At which pressure does the density of Li2AsCl (P-6m2) come to 3.288 g/cm³, within 0.030 g/cm³? This is determined with r2SCAN in the unnamed code. No settings other than 0, 2, 4, 6 and 8 GPa were considered in the runs.

Starting at 0 GPa, a value of 2.734 g/cm³ is obtained.

The result is too low, and pressure raises the density. The next setting is therefore 4 GPa, for which 3.049 g/cm³ is obtained.

The direction was correct, though the target was not yet reached. At 6 GPa, further along, 3.176 g/cm³ is obtained.

From the last two runs, a straight line suggests about 7.8 GPa. The closest setting available is 8 GPa, which yields 3.292 g/cm³.

The target is thus met within the tolerance after four runs.

All runs described above are listed below in the order in which they were made.

```json
[
  {"pressure (GPa)": 0, "density (g/cm³)": 2.734},
  {"pressure (GPa)": 4, "density (g/cm³)": 3.049},
  {"pressure (GPa)": 6, "density (g/cm³)": 3.176},
  {"pressure (GPa)": 8, "density (g/cm³)": 3.292}
]
```